Which of 15 crystals of three elements has a mean nearest-neighbour distance of 2.277 Å, within 0.040 Å? Candidates are calculated one at a time with PBEsol using VASP 6.6.1. Below is the mean atomic mass of each candidate, known before the search.

```
candidate  structure  mean atomic mass (u)
SiCO4           P6_3                  17.3
CaAgAs      P6_3/mmc                  74.3
CrSiO4          Cmmm                  24.0
Ag2HgI4        P-42m                 132.0
Pt8Si7Ge          Cm                 114.4
TaAl2Co       P4/mmm                  73.5
Au2GeSe3        Imm2                 117.2
Li2AuSn        F-43m                  82.4
GaInS3           R3c                  56.1
Cs2PtCl6       Fm-3m                  74.8
KTlO2           R-3m                  68.9
ZnBe3Se4       P-43m                  51.0
RhIrO4          Cmmm                  59.9
Ga2InSb3        P3m1                 103.3
Ag2AuSn         P3m1                 132.9
```

Among crystals of three elements, a higher mean atomic mass usually goes with a larger mean nearest-neighbour distance. The search uses this to pick the next candidate.

The first candidate is Ga2InSb3. Its mean nearest-neighbour distance comes out as 2.674 Å. The value exceeds the target. The search moves to a lower mean atomic mass. KTlO2 has 68.9 u and gives 2.420 Å. The last two results, joined by a straight line, suggest a mean atomic mass of about 49.5 u. ZnBe3Se4 is nearest among those left, at 51.0 u. It gives 2.263 Å. This matches the target of 2.277 Å within the tolerance. The search ends with this crystal.